The question is at which shear strain between [100] and [010] the minimum direct gap of CdZnS2 (Cm) reaches 1.549 eV, within 0.004 eV. I answered it with PBE calculations in GPAW 26.7.0. These runs start from structures that had already been relaxed with PBEsol. We can run the calculations at 0, +1.8, +3.6 and +5.4 % and at no other setting.

I started at 0 %, which gives 1.564 eV. The first result, taken at the outermost setting, exceeded the target. The search can only move one way from there, so +1.8 % followed, giving 1.547 eV. This is close enough to 1.549 eV, and the search ends after two runs.